Which of 10 crystals that contain lead has a band gap of 2.032 eV, within 0.090 eV? We calculate the band gap with PW91 in GPAW 26.7.0, one candidate at a time. Before these calculations, the crystal structures had been relaxed with a different method, PBE.

Before starting, it helps to list what we already know: the mean atomic mass of every candidate.

<table>
<tr><th>candidate</th><th>structure</th><th>mean atomic mass (u)</th></tr>
<tr><td>ZrPb2O6</td><td>C222</td><td>67</td></tr>
<tr><td>SrZrSnPbO6</td><td>Pm</td><td>60</td></tr>
<tr><td>Li4GaAu2Pb</td><td>R3m</td><td>87</td></tr>
<tr><td>Cd5PbSe6</td><td>P3m1</td><td>104</td></tr>
<tr><td>TiSnPb2O6</td><td>Amm2</td><td>68</td></tr>
<tr><td>Pb4SeS3</td><td>Pm-3m</td><td>125</td></tr>
<tr><td>CsPbF3</td><td>cubic perovskite</td><td>79</td></tr>
<tr><td>SrTi2PbO6</td><td>I4mm</td><td>49</td></tr>
<tr><td>WPb3S6</td><td>Fm-3m</td><td>100</td></tr>
<tr><td>GePbTeS</td><td>Pmmn</td><td>110</td></tr>
</table>

Among crystals that contain lead, earlier results show that the band gap is mostly smaller when the mean atomic mass is higher. This guides our choice of candidate. We start with WPb3S6. The calculation gives 0.000 eV. To bring the value up toward the target, we try SrTi2PbO6, with a lower mean atomic mass of 49 u. The result is 2.047 eV. This is within the tolerance of the target, so this crystal is the one we were looking for.